Finding the biaxial strain in the (11-20) plane that gives GaIn4As3P2 (R3m) a set density

The task: find the biaxial strain in the (11-20) plane that gives GaIn4As3P2 (R3m) a density of 5.168 g/cm³, within 0.007 g/cm³. We calculate with PBEsol in Quantum ESPRESSO 7.5. The runs exist for -0.5, 0, +0.5 and +1 %, and for no other settings.

At 0 % the calculation gives 5.214 g/cm³.

Physics points the way here: stretching a crystal usually lowers its density. With the value too high, we pick +0.5 %. The result is 5.187 g/cm³.

Fit a straight line to the last two points. It predicts the target at about +0.85 %. At +1 %, the nearest setting, we obtain 5.153 g/cm³.

We find no suitable setting. The target of 5.168 g/cm³ falls between the results for the neighbouring settings +0.5 % and +1 %. Both lie outside the tolerance. Of the two, +1 % comes closest with 5.153 g/cm³. Interpolating in a straight line, we estimate the target at about +0.78 %.

The table lists every run above in the order it was made.

\begin{tabular}{lr}
\hline
strain (\%) & density (g/cm³) \\
\hline
0 & 5.214 \\
0.5 & 5.187 \\
1 & 5.153 \\
\hline
\end{tabular}